Problem: at which biaxial strain in the (001) plane does the density of CaMnBiAs (I4/mmm) reach 5.95 g/cm³, to within 0.02 g/cm³? This is answered by calculations with MACE-MPA-0 in MACE. The runs are restricted to 0, +1.5, +3 and +4.5 %, and no other settings are available.

At 0 % the result is 6.31 g/cm³. The current result is too high. Given that stretching a crystal usually lowers its density, +1.5 % is the sensible next choice, and it yields 6.19 g/cm³.

Linearly, the target would lie at about +4.5 %. The closest setting available is +4.5 %. It gives 5.96 g/cm³. This falls within the tolerance, which ends the search.